The task is to find, among 10 crystals of space group R3m, a crystal with a mean nearest-neighbour distance of 2.0579 Å, within 0.0300 Å. Candidates are calculated one at a time with r2SCAN+rVV10 in the unnamed plane-wave code.

Each candidate is listed below with its mean atomic mass, which is already known.

| candidate | mean atomic mass (u) |
|---|---|
| Si3Ge2Sn2C3 | 50.3 |
| ZrTiPb2O6 | 64.9 |
| ZrTiSn2O6 | 47.3 |
| BN | 12.4 |
| CuAgPdSn | 99.1 |
| Zn4CdSe2S3 | 62.8 |
| NbTe2 | 116.0 |
| GePbSe2 | 109.4 |
| Nb4WCN4 | 62.4 |
| La4Te3S3 | 103.5 |

Among crystals of space group R3m, those with a higher mean atomic mass have mostly had a larger mean nearest-neighbour distance in earlier results, and the search uses this as a guide.

The search starts with GePbSe2, which gives 2.6848 Å. With the result too high, the search turns to a lower mean atomic mass. ZrTiPb2O6, with 64.9 u, gives 2.0546 Å. The search ends here, since this crystal meets the target within the tolerance.